This entry searches 15 crystals with the cubic perovskite structure that contain fluorine for a lattice parameter a of 4.4318 Å, allowing a deviation of 0.0200 Å. Each candidate is calculated separately with PBEsol in VASP.

The following table gives the mean atomic mass of every candidate, which is available beforehand:

| candidate | mean atomic mass (u) |
|---|---|
| RbCuF3 | 41.20 |
| CsMoF3 | 57.17 |
| CsHfF3 | 73.68 |
| CaTlF3 | 60.29 |
| ZnTlF3 | 65.35 |
| KFeF3 | 30.39 |
| MnTlF3 | 63.26 |
| KZnF3 | 32.29 |
| NaMgF3 | 20.86 |
| RbZnF3 | 41.57 |
| KNiF3 | 30.96 |
| RbCdF3 | 50.97 |
| KCoF3 | 31.01 |
| KSnF3 | 42.96 |
| KCdF3 | 41.70 |

The selection is guided by a trend found earlier for crystals with the cubic perovskite structure that contain fluorine: those with a higher mean atomic mass tend to have a larger lattice parameter a.

1. The first calculation concerns NaMgF3, and the result is 3.8981 Å.
2. Since the value is too low, CaTlF3 is calculated next, its mean atomic mass (60.29 u) being higher. The result is 4.4285 Å.

This crystal is the one sought, and the search concludes after two runs.